There are 13 point defects in crystals that contain selenium to choose from. We look for one with a change in volume per atom of 2.070 %, within 0.100 %. The change in volume per atom is calculated with r2SCAN+D3(BJ) in VASP 6.6.1, one candidate at a time. We start from known values. The table shows the distance to the site's neighbours of each candidate, taken from earlier calculations.

| candidate | crystal structure | defect | mean distance to neighbours (Å) |
|---|---|---|---|
| NbMoSe2S2 | P-6m2 | Cl-doped, cell of 24 atoms | 2.5740 |
| Hf4TeSe7 | Pm | 14.3% Bi | 3.0540 |
| ZrHf2Se4S2 | P3m1 | 12.5% Cl | 2.6752 |
| TaNbTe2SeS | P3m1 | N-doped, cell of 36 atoms | 2.0303 |
| Mo4TeSe3S4 | Pm | 25% Nb | 2.4769 |
| ZrTiSeS3 | P3m1 | Hf-doped, cell of 24 atoms | 2.5208 |
| ZrTiSe4 | P2/m | 25% Bi | 3.0035 |
| HfTaSe4 | P-3m1 | S-doped, cell of 24 atoms | 2.5121 |
| WMoTeSe3 | P3m1 | 16.7% In | 2.7438 |
| Hf2SeS3 | P3m1 | Lu-doped, cell of 24 atoms | 2.6296 |
| Al8Se7S | Pm | I-doped, cell of 32 atoms | 2.8319 |
| WSe2 | P6_3/mmc | Rh-doped, cell of 24 atoms | 2.5592 |
| WMo3Se5S3 | P3m1 | Sb-doped, cell of 36 atoms | 2.7272 |

Earlier results for point defects in crystals that contain selenium show a trend. Those with a larger distance to the site's neighbours mostly have a larger change in volume per atom. We use this to choose the next candidate.

The first candidate is Hf4TeSe7 with 14.3% Bi. Its change in volume per atom comes out as 2.826 %. The last result is too high. We therefore try ZrTiSe4 with 25% Bi, whose distance to the site's neighbours of 3.0035 Å is smaller. This gives 5.272 %. With ZrTiSe4 with 25% Bi, the result moved in the wrong direction. The rule of thumb failed here. Other factors besides the distance to the site's neighbours must matter. The search goes on. We are above the target. Next is S-doped HfTaSe4, with a smaller distance to the site's neighbours of 2.5121 Å. Its result is −0.654 %. Draw a straight line through the last two points. It meets the target at a distance to the site's neighbours of about 2.7380 Å. We take WMoTeSe3 with 16.7% In, with 2.7438 Å, which gives 2.121 %. This is the crystal we were looking for. The search stops here.